Exercise: screening crystals that contain titanium for a chosen band gap

Using HSE06 in VASP, I calculate the band gap of 11 crystals that contain titanium one by one until one comes to 1.25 eV, within 0.10 eV. Before these calculations, I relaxed the crystal structures with a different method, PBEsol. The mean atomic mass is known for all candidates. The table below shows it.

| candidate | structure | mean atomic mass (u) |
|---|---|---|
| ZrHfTi2O8 | I-4 | 41 |
| Ti2CO2 | I-4m2 | 28 |
| ZrHfTiSiS8 | I-4 | 50 |
| Ti2SeN2 | Cmc2_1 | 41 |
| TiSiO4 | P321 | 23 |
| Ba2SrTiMoO8 | R3m | 49 |
| Ti2CdSnO6 | R3 | 42 |
| TiO2 | Pbca | 27 |
| TiSiO4 | C2 | 23 |
| SrCaTi2O6 | Amm2 | 32 |
| BaTi2PbO6 | P4/mmm | 54 |

In earlier results for crystals that contain titanium, the mean atomic mass and the band gap mostly move in opposite directions: a higher mean atomic mass usually means a smaller band gap. I let this guide the search. Starting with Ti2SeN2, I find 1.61 eV. Too high. The next candidate should have a higher mean atomic mass, so I pick Ti2CdSnO6 (42 u), which gives 2.38 eV. The result for Ti2CdSnO6 moved away from the target, against the rule of thumb, so mean atomic mass is not all that counts. I continue the search. I need a lower value, so I go to a crystal with a higher mean atomic mass. For ZrHfTiSiS8, with 50 u, I get 1.29 eV. That fits 1.25 eV within the tolerance, and the search ends after three runs.